# Finding the biaxial strain in the (11-20) plane that gives ZnCd5Te6 (P3m1) a chosen mean nearest-neighbour distance

Bond-order calculations in LAMMPS are used to find the biaxial strain in the (11-20) plane at which the mean nearest-neighbour distance of ZnCd5Te6 (P3m1) equals 2.772 Å to within 0.001 Å. Runs are available at 0, +0.75, +1.5 and +2.25 % and at no other settings.

The search opens with a run at 0 %, which gives 2.756 Å. The value obtained so far is too low. Since stretching a crystal usually moves its atoms apart, the next run uses +1.5 %, which gives 2.766 Å. A straight line through the last two runs reaches the target at about +2.40 %. The nearest available setting is +2.25 %, which gives 2.772 Å. The result is close enough to the target of 2.772 Å, and no further runs are needed.